**Searching crystals that contain magnesium for a wanted Debye temperature**

Using UPET 0.3.1 with PET-OMat-S, we calculate the Debye temperature of 15 crystals that contain magnesium one at a time until one comes within 10 K of 269 K. We already know the mean atomic mass of each candidate, collected in the table below.

| candidate | structure | mean atomic mass (u) |
|---|---|---|
| CaMg3H8 | Immm | 10.1 |
| Mg6Te4SeS | Cm | 63.9 |
| MgTe | zinc blende | 76.0 |
| Mg2AlCuTe4 | I-42m | 81.2 |
| MgHgS2 | P-4m2 | 72.3 |
| Mg2Zn5CdTe8 | R3m | 94.3 |
| Mg2InAu | Pmm2 | 90.1 |
| Mg2BeCd2Te5 | R3m | 92.0 |
| MgPbTeSe | R3m | 109.5 |
| MgZnCd2Se4 | P1 | 78.8 |
| SrYMg4 | P6_3mc | 45.6 |
| Mg2Cd2Te3S | Pmm2 | 86.0 |
| MgZn2Hg2Te5 | I-4m2 | 119.4 |
| Mg5SeS4 | C2/m | 32.9 |
| MgSc2N | P6_3/mmc | 32.1 |

Earlier results for crystals that contain magnesium show that those with a higher mean atomic mass mostly have a lower Debye temperature, which helps guide the choice here.

The first candidate is Mg2BeCd2Te5, with a Debye temperature of 179 K.

Since the result is below the target, the next candidate should have a lower mean atomic mass. We pick MgHgS2 (72.3 u), which gives 219 K.

A straight line through the last two results puts the target at a mean atomic mass of about 47.7 u. Of the remaining candidates, SrYMg4 (45.6 u) comes closest, and it gives 272 K.

This is the crystal we were looking for, so the search stops here.